For TiSi (Cmmm), the biaxial strain in the (001) plane that brings the volume per atom to 14.49 Å³ within 0.02 Å³ was sought through calculations with PBEsol in the unnamed plane-wave code. Calculations can be performed only at the following settings: 0, +0.75, +1.5 and +2.25 %.

Initially, a value of 14.11 Å³ was obtained at 0 %. Because stretching a crystal usually gives it more volume, a value that is too low indicates on which side the next setting should lie. Accordingly, +1.5 % was tried, with a result of 14.37 Å³. According to a straight line through the two latest results, the target lies at about +2.19 %. At +2.25 %, the nearest possible setting, 14.50 Å³ was obtained. The value agrees with the target of 14.49 Å³ within the tolerance, and the search was therefore stopped after three runs.

All runs are summarized below in chronological order.

| strain (%) | volume per atom (Å³) |
|---|---|
| 0 | 14.11 |
| 1.5 | 14.37 |
| 2.25 | 14.50 |